Screening of films that contain lead by electron affinity

A search was made among 8 films that contain lead for an electron affinity of 3.915 eV, within 0.050 eV, with each candidate calculated in turn using LDA in Quantum ESPRESSO. The calculations used structures that had previously been relaxed with PBEsol.

The table below gives the band gap of every candidate, as known from previous calculations.

| candidate | crystal structure | film | band gap (eV) |
|---|---|---|---|
| Sn2PbTe3(001) | – | 10 Å, Sn at the surface | 0.3 |
| PbF2(111) | fluorite | 6.8 Å | 4.4 |
| PbS(001) | rock salt | 8.9 Å | 0.8 |
| RuPbO4(100) | P-42_1m | 4.7 Å | 0.2 |
| BaSn2PbS4(010) | – | 12 Å, Pb at the surface | 1.7 |
| CdPbTe2(11-20) | R-3m | 8.8 Å | 0.4 |
| PbTe(001) | – | 10 Å, Pb at the surface | 0.7 |
| ZnPbS2(010) | Cm | 3.7 Å | 2.4 |

Earlier results for films that contain lead showed that those with a larger band gap mostly had a smaller electron affinity, and this guided the choice of candidates.

The first candidate was CdPbTe2(11-20), whose electron affinity came out as 4.491 eV.

Being too high, the result led to the choice of BaSn2PbS4(010), a crystal with a larger band gap of 1.7 eV, which yielded 3.503 eV.

A straight line through the last two results put the target at a band gap of about 1.2 eV. Of the candidates left, PbS(001) came nearest, at 0.8 eV, and it gave 3.834 eV.

A linear estimate based on the last two results gave a band gap of about 0.6 eV. The candidate PbTe(001), with 0.7 eV, was closest and resulted in 4.046 eV.

After four runs, the search was closed without a result. The rule that guided it, applied to the values already obtained, called for a band gap between 0.7 eV and 0.8 eV. No candidate that remained untried fell within these bounds, and the nearest value found was 3.834 eV, for PbS(001).